To find a crystal with an elastic constant C44 of 24.7 GPa (tolerance 0.6 GPa) among 12 crystals of space group R3m that contain phosphorus, we calculated candidates individually with GFN1-xTB in tblite.

As a starting point, the following table gives the mean nearest-neighbour distance of each candidate from earlier calculations.

```
candidate    mean nearest-neighbour distance (Å)
Al7As5P2                                    2.40
Al2In3As3P2                                 2.48
Al3In2P5                                    2.43
Al4AsP2N                                    2.25
In7As5P2                                    2.61
Ga7As5P2                                    2.47
Al3Ga2As2P3                                 2.41
Al8As4P3N                                   2.27
Ga7SbAs5P                                   2.49
Al3In4P7                                    2.47
Al4As3P                                     2.40
Al3Ga2AsP4                                  2.41
```

The choice of the next candidate was based on earlier results for crystals of space group R3m that contain phosphorus, in which a larger mean nearest-neighbour distance mostly accompanies a lower elastic constant C44.

1. We began with Al3Ga2AsP4, whose elastic constant C44 comes out as 32.0 GPa.
2. Being too high, the value calls for a larger mean nearest-neighbour distance. For Ga7SbAs5P, with 2.49 Å, the result is 24.4 GPa.

This crystal is therefore the one sought, and the search ended after two runs.